## Strain along [100] under uniaxial stress as a control on the volume per atom of Co2SiGe (P2_1)

We sought the strain along [100] under uniaxial stress at which the volume per atom of Co2SiGe (P2_1) reached 11.183 Å³ to within 0.007 Å³, using r2SCAN calculations in VASP. Only the settings -1.5, -0.75, 0, +0.75 and +1.5 % were accessible to the calculations.

The search began at 0 %, with a result of 11.251 Å³. The result so far was too high. It is known that stretching a crystal usually gives it more volume, so -1.5 % was chosen next and gave 11.186 Å³. It was within the tolerance, so the search stopped there.